We want the biaxial strain in the (001) plane that brings the maximum zone-centre phonon frequency without LO shift of GaInAs2 (P-4m2) to 231.9 cm⁻¹, to within 0.5 cm⁻¹. Calculations with PBEsol in VASP are used to find it. The workflow can run calculations only at -1, -0.5, 0, +0.5 and +1 %.

The search begins with a run at -0.5 %, which gives 239.8 cm⁻¹.
The value is too high. With only one run we cannot tell the direction, so we try 0 % next and get 237.3 cm⁻¹.
A straight line through the last two runs reaches the target at about +1.08 %. The nearest setting available is +1 %, which gives 231.6 cm⁻¹.
That is close enough to 231.9 cm⁻¹ to fall within the tolerance, and the search stops after three runs.

The table below lists every run described above, in the order in which it was made.

```
strain (%)  max. phonon at Γ, no LO shift (cm⁻¹)
-0.5                                       239.8
0                                          237.3
1                                          231.6
```